**Which biaxial strain in the (100) plane gives HfO2 (Pnma) the desired band gap**

The goal is a band gap of 4.884 eV for HfO2 (Pnma), within 0.010 eV. We vary the biaxial strain in the (100) plane and calculate with HSE06@PBE in GPAW 26.7.0. Before these calculations, all structures had been relaxed with r2SCAN. Calculations are available only at -2.25, -1.5, -0.75 and 0 %.

At -0.75 %, the result is 5.074 eV. Too high so far. With one run, the way is unclear. We test 0 %, which gives 5.176 eV. A linear estimate from the last two runs gives about -2.15 %. We run at -2.25 %, the closest setting, and obtain 4.878 eV. It matches the target of 4.884 eV within the tolerance. No further runs are needed.